**Searching crystals of space group F-43m that contain tin for a chosen mean nearest-neighbour distance**

Here the task was to find, among 15 crystals of space group F-43m that contain tin, a crystal with a mean nearest-neighbour distance of 2.897 Å (tolerance 0.050 Å). We worked through them one by one with r2SCAN calculations in GPAW 26.7.0. The table below gave the mean atomic mass of each candidate, known before the search started.

| candidate | mean atomic mass (u) |
|---|---|
| TiSnO4 | 38.4 |
| LiZnAuSn | 97.0 |
| Li2AuSn | 82.4 |
| InAuPdSn | 134.2 |
| SnSiO4 | 35.1 |
| LiMgPtSn | 86.3 |
| Au5Sn | 183.9 |
| ZnPt2Sn | 143.6 |
| LiAgPtSn | 107.2 |
| Na2AuSn | 90.4 |
| Sc2CuSn | 68.0 |
| LiZnPtSn | 96.5 |
| Zn4SiSnO8 | 38.3 |
| Ni2CuSn | 74.9 |
| NaNbSnBiO6 | 54.0 |

Earlier results for crystals of space group F-43m that contain tin showed that those with a higher mean atomic mass mostly had a larger mean nearest-neighbour distance. We used that to guide the choice.

First up was SnSiO4. Its mean nearest-neighbour distance was 1.663 Å. With the result below the target, we chose ZnPt2Sn, which had a higher mean atomic mass at 143.6 u, and got 2.782 Å. Since the result was below the target, we moved to a higher mean atomic mass and took Au5Sn (183.9 u), which gave 2.926 Å. This was the crystal we wanted, so we stopped there.